I wanted to find the shear strain between [100] and [010] at which K2NbSbO6 (Amm2) has a minimum direct gap of 2.078 eV (tolerance 0.005 eV), so I ran VASP with r2SCAN+rVV10 at several settings. I should mention that the geometries were relaxed beforehand with r2SCAN. The settings available to me are 0, +1.5, +3 and +4.5 %, and nothing in between.

Starting at 0 %, I got a value of 2.178 eV.

The value from my first run was too high, and that run had used the last setting available in that direction. That left one side only, so I tried +1.5 % and got 2.174 eV.

Still not far enough, so I pushed on to +3 %, which gave 2.136 eV.

A straight line through the last two runs reaches the target at about +5.3 %. The nearest setting I could use was +4.5 %, and it gave 2.077 eV.

This is close enough to 2.078 eV, and the search ended with that run.